Target for this search: a maximum zone-centre phonon frequency without LO shift of 165.12 cm⁻¹, within 30.00 cm⁻¹, among 13 crystals of space group Cmc2_1. The candidates are calculated one by one with r2SCAN in the unnamed code. For each candidate, the mean nearest-neighbour distance is available from earlier work and is summarised here.

```
candidate  mean nearest-neighbour distance (Å)
Zn2CdSeS2                                2.391
Mg2CdSeS2                                2.487
Ag2SnTe3                                 2.768
Ga3AsN2                                  2.050
MoP2                                     2.268
TaZn2N3                                  1.958
Cd3TeSe2                                 2.690
MgZn2S3                                  2.352
WP2                                      2.267
Ga2BP3                                   2.107
LuTaO4                                   1.989
Zn2PN3                                   1.756
Mg2SbN3                                  2.006
```

In earlier work on crystals of space group Cmc2_1, crystals with a larger mean nearest-neighbour distance have mostly shown a lower maximum zone-centre phonon frequency without LO shift. The next candidate is chosen with this in mind.

First, Ga3AsN2 was calculated, giving 606.05 cm⁻¹. The value lies above the target. The next calculation was for Mg2CdSeS2, which has a larger mean nearest-neighbour distance (2.487 Å), and the result was 344.61 cm⁻¹. Too high. Following the rule of thumb, Cd3TeSe2 was chosen next for its larger mean nearest-neighbour distance of 2.690 Å, and it gave 184.02 cm⁻¹. This identifies the crystal in question, and no further candidates were examined.